We looked for the uniaxial strain along z at which the pressure of BP (zinc blende) comes to -3.1 GPa, allowing a tolerance of 0.3 GPa. Each run used PBEsol in the unnamed code. Bear in mind that we can only look at -2.5, -2, -1.5, -0.5, +0.5, +1, +1.5, +2, +2.5 and +3 %, since those are the settings for which runs can be done here.

The search begins at -2.5 %, which gives 4.5 GPa. The value so far is too high. Since stretching a crystal lowers the pressure in it, the next setting to try is -1.5 %, which gives 2.6 GPa.

A straight-line estimate through the last two runs lands at about +1.50 %. Since +1.5 % is the nearest available setting, that was run next, giving -2.5 GPa. From the last two runs, a linear estimate places the target at about +1.85 %. At +2 %, the closest available setting, the result is -3.2 GPa. This is within the tolerance of the target, so the search stops here after four runs.